## Finding the thickness of a film with (11-20) faces that gives GaAlAs2 (P3m1) a chosen surface energy

The question is at which thickness of a film with (11-20) faces the surface energy of GaAlAs2 (P3m1) reaches 0.681 J/m², within 0.002 J/m². We answer it with PBEsol calculations in the unnamed code. For this question, only the settings 4, 8, 12 and 16 Å are open to us in the runs.

Run 1 is made at 8 Å. Result: 0.669 J/m².

That is too low. With one run we cannot tell which way to go, so a second run is made at 4 Å. It gives 0.596 J/m².

The direction was wrong. We therefore go to 16 Å, on the opposite side, and obtain 0.682 J/m².

With this, the target of 0.681 J/m² is met within the tolerance, and the search stops.